Which of 8 films that contain silicon has a density of states near the Fermi level of 0.553 states/eV per atom, within 0.010 states/eV per atom? Candidates are calculated one at a time with PBE in the unnamed code.

We list the mean nearest-neighbour distance of the candidates in the table below. The values are taken from earlier calculations.

```
candidate        crystal structure                     film  mean nearest-neighbour distance (Å)
HfSi(100)                     Pnma                    3.4 Å                                2.548
ZrHfSi2(010)                Pmc2_1                   15.9 Å                                2.582
TiSiGe(001)                   C2/c                    8.7 Å                                2.534
ZrWSi2(010)                      –  10 Å, Zr at the surface                                2.522
Si2GeC(100)                 Pmn2_1                    5.0 Å                                2.002
Co2NiSi6(10-10)              P-3m1                    6.6 Å                                2.286
TaWSi2GeSn(100)                  –   8 Å, Sn at the surface                                2.660
Pt2SiGe(010)                Pmc2_1                    6.1 Å                                2.387
```

Among films that contain silicon, a larger mean nearest-neighbour distance mostly goes with a higher density of states near the Fermi level. This is known from earlier results. We use it to choose the next candidate.

The search starts with Si2GeC(100), which gives 0.330 states/eV per atom. Since the value is too low, Co2NiSi6(10-10) is taken next for its larger mean nearest-neighbour distance of 2.286 Å. The result is 0.505 states/eV per atom. A linear estimate from the last two results places the target near a mean nearest-neighbour distance of 2.364 Å. The closest remaining candidate is Pt2SiGe(010), at 2.387 Å, which gives 0.548 states/eV per atom. This crystal meets the target within the tolerance. The search is complete.